This search determines the biaxial strain in the (001) plane that gives TaAlO4 (C2/c) a volume per atom of 9.442 Å³ within 0.009 Å³. Each run is a PBEsol calculation in GPAW 26.7.0. The available settings are limited to 0, +0.75, +1.5 and +2.25 %.

At +1.5 %, the first calculation gives 9.563 Å³. The next run uses +0.75 % and gives 9.505 Å³. It was chosen because the value so far is too high and stretching a crystal usually gives it more volume.

A linear estimate based on the last two runs gives roughly -0.06 %. The next run uses 0 %, nearest to that, and yields 9.441 Å³. This meets the target within the tolerance. The search ends after three runs.